The task is to find which of 13 crystals of space group P3m1 that contain tin has a mean nearest-neighbour distance of 2.649 Å, within 0.030 Å. Single-candidate runs with PET-OMat-S in UPET 0.3.1 are used.

Each candidate is listed with its mean atomic mass, which is already known.

| candidate | mean atomic mass (u) |
|---|---|
| CoAgAu4Sn6 | 138.91 |
| TaSnPbC | 129.72 |
| SnPb7 | 196.14 |
| NiAuSn2 | 123.27 |
| Si2Sn | 58.29 |
| ZrSi2SnC2 | 48.35 |
| Si7SnC8 | 25.71 |
| Ni2Cu3Pd4Sn3 | 90.82 |
| ZnSnAs2 | 83.48 |
| Ti2Sn2Pb3C3 | 99.08 |
| GeSn | 95.67 |
| GeSn3 | 107.19 |
| Cu5Au4Sn3 | 121.81 |

Among crystals of space group P3m1 that contain tin, a higher mean atomic mass mostly goes with a larger mean nearest-neighbour distance, according to earlier results. The choice of the next candidate follows this trend.

First, GeSn3 is calculated, giving 2.748 Å. Above target, so the next choice is Ni2Cu3Pd4Sn3, with a lower mean atomic mass of 90.82 u. It yields 2.605 Å. By a linear estimate, the target corresponds to a mean atomic mass of roughly 95.86 u. Of those left, GeSn, at 95.67 u, is the closest and yields 2.654 Å. This is within the tolerance of the target, so this crystal is the one sought.